**Screening crystals that contain lithium by density**

r2SCAN calculations in GPAW, one candidate at a time, are used to find which of 12 crystals that contain lithium has a density of 6.77 g/cm³ to within 0.20 g/cm³. Candidates with their known mean atomic mass:

| candidate | mean atomic mass (u) |
|---|---|
| LiAgSe (half-Heusler) | 65 |
| Li2GaPt (F-43m) | 70 |
| LiBi (R-3m) | 108 |
| Na2LiInF6 (Fm-3m) | 28 |
| Li2InAg (Heusler) | 59 |
| KLiTe2 (P6_3/mmc) | 75 |
| LiGa2CuSe4 (I-4) | 66 |
| Li3SbTe4 (P-43m) | 82 |
| Li2NiH4 (I4/mmm) | 11 |
| LiCdAg2 (Heusler) | 84 |
| Li6SeC (P-6m2) | 17 |
| LiAg2Si (Heusler) | 63 |

Among crystals that contain lithium, a higher mean atomic mass has mostly gone with a higher density in earlier results. The search uses this to pick candidates. First candidate: LiBi, density 7.41 g/cm³. Too high, so a crystal with a lower mean atomic mass is next: LiCdAg2 (mean atomic mass 84 u). It gives 7.98 g/cm³. LiCdAg2 does not follow the trend in mean atomic mass and moves away from the target. Proceeding with the remaining candidates. To bring the value down, Li2GaPt is chosen for its lower mean atomic mass (70 u). Result: 8.45 g/cm³. Li2GaPt went the wrong way despite its mean atomic mass, so the mean atomic mass alone does not decide. Continuing. To bring the value down, Li2InAg is chosen for its lower mean atomic mass (59 u). Result: 5.81 g/cm³. From the last two results on a straight line, the target lies at about 63 u in mean atomic mass. The run on LiAg2Si (63 u) gives 6.83 g/cm³. This crystal matches the target within the tolerance, which ends the search after five runs.